# Finding the pressure that sets the lattice parameter b of Ge3C5 (Cm)

The lattice parameter b of Ge3C5 (Cm) should come to 3.08 Å, give or take 0.01 Å. We vary the pressure and compute the lattice parameter b with rev-vdW-DF2 in VASP 6.6.1. The search is limited to 0, 1.5, 3 and 6 GPa. Runs at other settings are not possible.

The first run, at 1.5 GPa, gives 3.11 Å.

So far the result is too high. We know that pressure usually shortens the lattice parameters. This points to 6 GPa, which gives 3.08 Å. The result meets the tolerance. We stop here.